Here is a search problem. Which of these 10 crystals that contain gallium has a formation energy of -0.247 eV/atom to within 0.020 eV/atom? We answer it with VASP 6.6.1 at the PBE level, one candidate after another.

The table below gives the mean atomic mass of each candidate, which is known beforehand.

\begin{tabular}{lr}
\hline
candidate & mean atomic mass (u) \\
\hline
MgGa6Co6 (P6/mmm) & 61.25 \\
AlGa2BN4 (Pm) & 29.16 \\
Al3GaIn2N6 (P3m1) & 38.70 \\
AlGa4P5 (Cm) & 46.07 \\
K2GaAgF6 (Fm-3m) & 36.98 \\
AlGaIn3Sb5 (Cm) & 105.00 \\
AlGaIn2P4 (P-4m2) & 56.28 \\
GaCuS2 (I-42d) & 49.35 \\
Hf6Ga16Ni7 (Fm-3m) & 89.56 \\
YAlGaN3 (Imm2) & 37.94 \\
\hline
\end{tabular}

Among crystals that contain gallium, a higher mean atomic mass has mostly gone with a higher formation energy in earlier results, which tells us where to look. Our first calculation is for K2GaAgF6, and it gives a formation energy of -2.420 eV/atom. Being below the target, the result points to a higher mean atomic mass. For AlGaIn3Sb5 (mean atomic mass 105.00 u), the calculation gave -0.128 eV/atom. Since the result exceeds the target, the next candidate has a lower mean atomic mass. This is Hf6Ga16Ni7 (89.56 u), which gives -0.450 eV/atom. At this point the exercise has a clear outcome. Following the rule, the wanted crystal should have a mean atomic mass from 89.56 u to 105.00 u, but no untried candidate lies in that interval. Of the crystals we did compute, AlGaIn3Sb5 came nearest, with -0.128 eV/atom. In all, the search took three runs.